The density of states near the Fermi level of crystals that contain niobium and the search for a given value

The question was which of 10 crystals that contain niobium has a density of states near the Fermi level of 0.36 states/eV per atom, within 0.05 states/eV per atom. The density of states near the Fermi level had to be calculated with r2SCAN in GPAW for one candidate at a time. The table below lists the volume per atom of each candidate, as known from earlier calculations.

```
candidate          volume per atom (Å³)
Ti3Nb2Cu5 (P3m1)                   14.8
TiNbC2 (P4/mmm)                    10.7
TaNb3As2P2 (Pmm2)                  16.7
Nb4N3 (I4/mmm)                     11.8
Nb6GaSn (Pm-3)                     17.9
NbPt (CsCl type)                   16.9
TiTaNb2Ru4 (Amm2)                  15.5
TiNbC2 (R-3m)                      10.7
NbCo2Ru (P4/mmm)                   12.7
NbAl6Mo (Cmmm)                     15.3
```

In earlier results for crystals that contain niobium, the volumes per atom and densities of states near the Fermi level mostly rise together, a larger volume per atom going with a higher density of states near the Fermi level. I used this when choosing among the candidates.

I began with Ti3Nb2Cu5, whose density of states near the Fermi level came out as 0.93 states/eV per atom. This value is too high. A smaller volume per atom was called for, so I chose Nb4N3, at 11.8 Å³, which gave 0.36 states/eV per atom. This is the crystal I was looking for, so the search ends here.